A hunt through crystals that contain sulfur for a given minimum direct gap

Among 9 crystals that contain sulfur, we search for one with a minimum direct gap of 1.11 eV, within 0.08 eV, calculating each candidate in turn with RPBE in GPAW 26.7.0. The atomic positions and cell shapes are relaxed beforehand with PBEsol.

Below, each candidate appears with its known mean atomic mass.

```
candidate          mean atomic mass (u)
ZrSO (P2_13)                         46
Mg3Zn3Se2S4 (Cm)                     46
Rb8GeSnS8 (F-43m)                    63
ZnS (P6_3mc)                         49
GePbSeS (Pmn2_1)                     98
CdHgS2 (R3m)                         94
Zn4CdSe4S (Imm2)                     72
ScAgS2 (R3m)                         54
LiNbSO2 (Cc)                         33
```

Earlier data on crystals that contain sulfur suggest that the mean atomic mass and the minimum direct gap move apart: a higher mean atomic mass mostly comes with a smaller minimum direct gap. The choice of candidates follows this.

1. First up is ZnS, yielding 2.40 eV.
2. Too high. We turn to Zn4CdSe4S, whose mean atomic mass is higher at 72 u, and obtain 1.45 eV.
3. Since the value lies above the target, we choose CdHgS2 for its higher mean atomic mass, 94 u. Its result is 0.36 eV.

The search rule and the data collected over three runs agree on where to look: a mean atomic mass between 72 u and 94 u. The list of untried candidates, however, holds nothing in that interval, and the search ends there. Of all the crystals tested, Zn4CdSe4S comes closest, with 1.45 eV.